To find a mean nearest-neighbour distance of 2.72 Å, within 0.04 Å, among 15 crystals with the antifluorite structure, I ran PET-MAD-S 1.6+D3(BJ) calculations in UPET for one candidate after another. The candidates and their known mean atomic masses are as follows.

| candidate | mean atomic mass (u) |
|---|---|
| Rb2S | 67.7 |
| Rb2Se | 83.3 |
| Li2S | 15.3 |
| Mg2Sn | 55.8 |
| K2Se | 52.4 |
| K2S | 36.8 |
| Na2O | 20.7 |
| Mg2Si | 25.6 |
| Li2O | 10.0 |
| Rb2O | 62.3 |
| Na2Se | 41.7 |
| K2O | 31.4 |
| Na2S | 26.0 |
| Mg2C | 20.2 |
| K2Te | 68.6 |

For crystals with the antifluorite structure, previous results indicate that the mean atomic mass and the mean nearest-neighbour distance tend to rise together: where the mean atomic mass is higher, the mean nearest-neighbour distance is mostly larger as well. This informs the order of candidates.

For the first candidate, Rb2Se, the mean nearest-neighbour distance comes out as 3.45 Å.

That is too high, so the next candidate should have a lower mean atomic mass: Na2Se, at 41.7 u. It gave 2.90 Å.

A linear estimate from the last two results points to a mean atomic mass near 28.1 u. The closest remaining candidate is Na2S, at 26.0 u, which gives 2.79 Å.

A linear estimate from the last two points places the target near a mean atomic mass of 16.0 u. The closest remaining candidate is Li2S, at 15.3 u, which yielded 2.44 Å.

Draw a straight line through the last two points. It reaches the target at a mean atomic mass of roughly 23.9 u. Mg2Si, at 25.6 u, is the closest match left. It gives 2.72 Å.

This crystal is therefore the one that was sought.